The question for YScGaN3 (Cm) is at which biaxial strain in the (001) plane its volume per atom reaches 11.497 Å³, within 0.030 Å³. We are answering it with PBEsol calculations in VASP. Runs are only possible at -3, -2, -1 and 0 %.

First up is the run at 0 %, which gives 11.840 Å³.

Our current value is too high, and stretching a crystal usually gives it more volume. That tells us which side to search, so the next setting was −2 %, giving 11.504 Å³. We are now within the tolerance of the target, so no further runs are needed. In total the search took two runs.